## Dependence of the maximum zone-centre phonon frequency without LO shift of HgO (C2/c) on pressure

At which pressure does the maximum zone-centre phonon frequency without LO shift of HgO (C2/c) equal 505.90 cm⁻¹, within 1.00 cm⁻¹? The question is answered by rVV10 calculations in the unnamed code. Runs are restricted to the settings 0, 1.5, 3, 4.5 and 6 GPa.

A first calculation at 0 GPa gives a value of 522.06 cm⁻¹. At the limit of the range the value obtained was higher than required. The search therefore moves inward to 1.5 GPa, for which the calculation gives 516.11 cm⁻¹. A linear estimate from the last two runs places the target near 4.1 GPa. The closest available setting is 4.5 GPa, which gives 506.07 cm⁻¹. This satisfies the tolerance. In total the search comprised three runs.